**On the pressure required for a given Fermi velocity of Ta (bcc)**

This problem asks for the pressure that brings the Fermi velocity of Ta (bcc) to 5.984 ×10⁵ m/s, within 0.008 ×10⁵ m/s. Each run is an optB88-vdW calculation in VASP. Calculations can be carried out only at the following settings: 0, 1.5, 3 and 4.5 GPa.

Starting at 0 GPa, the calculation gives 5.884 ×10⁵ m/s. The first run, at the extreme setting, gave a value that was too low, which leaves only one direction open. The run at 1.5 GPa comes next and yields 5.936 ×10⁵ m/s. Drawing a straight line through the last two points puts the target near 2.9 GPa. The next run is therefore made at 3 GPa, the nearest available setting, and gives 5.987 ×10⁵ m/s. This result is acceptable within the tolerance, which ends the search.